Finding the pressure that gives KHF2 (I4/mcm) the wanted density

For KHF2 (I4/mcm), we look for the pressure at which the density comes to 2.911 g/cm³, allowing 0.040 g/cm³ either way. We use PBEsol in VASP for each calculation. The available settings are 0, 4, 8 and 16 GPa, and runs can only be done at these values.

Our first run is at 0 GPa. It gives 2.434 g/cm³. The current result is too low. We can use what we know, namely that pressure raises the density, to pick 8 GPa as the next setting. It gives 2.890 g/cm³. Good, that lies within the tolerance of the target value. The search ends here.